**Looking among films that contain tellurium for one with a given electron affinity**

Out of 11 films that contain tellurium, which one has an electron affinity of 3.73 eV within 0.03 eV? Candidates are calculated one at a time with LDA in GPAW to answer this. The geometries used here come from an earlier relaxation with r2SCAN.

The candidates and their band gaps, as obtained in earlier calculations, are as follows:

```
candidate          crystal structure    film  band gap (eV)
Pb2TeSe(110)                    P4mm   6.3 Å            1.0
MgZnTe2(11-20)                   R3m   6.6 Å            2.0
MgCd2Te2Se(11-20)               P3m1   4.5 Å            2.2
PbTe(11-20)                NiAs type   9.0 Å            0.7
Ag4TeSe(010)                      Pc   8.7 Å            0.5
CdSiTeC(11-20)                   R3m   7.8 Å            0.7
SnPbTe2(110)                  P4/mmm  12.7 Å            0.7
InTlTe2(101)                  I4/mcm  10.9 Å            0.8
Cd2HgTe2Se(11-20)               P3m1   6.8 Å            1.0
Zn3TeSeS(100)                   Imm2   8.1 Å            1.5
CdPbTeS(11-20)                   R3m   8.4 Å            1.1
```

In earlier results for films that contain tellurium, those with a larger band gap have mostly had a smaller electron affinity, and this guides the choice here.

SnPbTe2(110) was calculated first and gives an electron affinity of 3.87 eV. Being too high, this calls for a candidate with a band gap that is larger. Pb2TeSe(110), at 1.0 eV, gives 3.79 eV. A straight line through the last two results puts the target at a band gap of about 1.2 eV. Of the remaining candidates, CdPbTeS(11-20) comes closest at 1.1 eV, and it gives 4.04 eV. The result for CdPbTeS(11-20) moved away from the target, against the rule of thumb, so the band gap is evidently not all that matters. The search continues regardless. As the result lies above the target, the search continues with MgZnTe2(11-20), where the band gap is larger at 2.0 eV, and obtains 3.71 eV. This crystal fits the requirement, so no further candidates need to be checked.